This search concerns ZnTe (zinc blende). We want its maximum zone-centre phonon frequency without LO shift to come to 210 cm⁻¹, within 1 cm⁻¹, by choosing the pressure. Each setting is calculated with PET-OMAD-S in UPET 0.3.1. Settings in between cannot be run. The allowed settings are 0, 1.5, 3 and 4.5 GPa.

The first run is at 0 GPa. It gives 184 cm⁻¹. The first run used the setting at one end of the range, and its result was too low. Only settings on one side of it are left. The next run uses 1.5 GPa. It gives 193 cm⁻¹. A linear estimate from the last two runs points to about 4.3 GPa. We take the nearest setting, 4.5 GPa. The result is 210 cm⁻¹. The tolerance is met. The search took three runs in total.